You want to know which of 15 crystals that contain oxygen comes to a density of 10.34 g/cm³, give or take 0.20 g/cm³. I work through them one at a time with revPBE+D4 in the unnamed plane-wave code.

Each candidate's mean atomic mass, already known beforehand, is in the table below.

```
candidate	structure	mean atomic mass (u)
ZnO	wurtzite	40.7
CeO2	fluorite	57.4
KTaO3	cubic perovskite	53.6
HfO2	P2_1/c	70.2
FeO	rock salt	35.9
SnO2	fluorite	50.2
HfO2	Pca2_1	70.2
NiO	rock salt	37.3
PbO2	fluorite	79.7
CoO	rock salt	37.5
LiO	CsCl type	11.5
BaTiO3	P4mm	46.6
SrO	rock salt	51.8
BaZrO3	cubic perovskite	55.3
CdO	rock salt	64.2
```

Earlier results for crystals that contain oxygen show that those with a higher mean atomic mass mostly have a higher density, and I use that to guide the choice. For FeO, the first candidate, the density comes out at 6.06 g/cm³. Too low, so I move to a higher mean atomic mass. HfO2 (Pca2_1) has 70.2 u and comes out at 10.38 g/cm³. It falls within the tolerance, so this crystal is the one, found after two runs.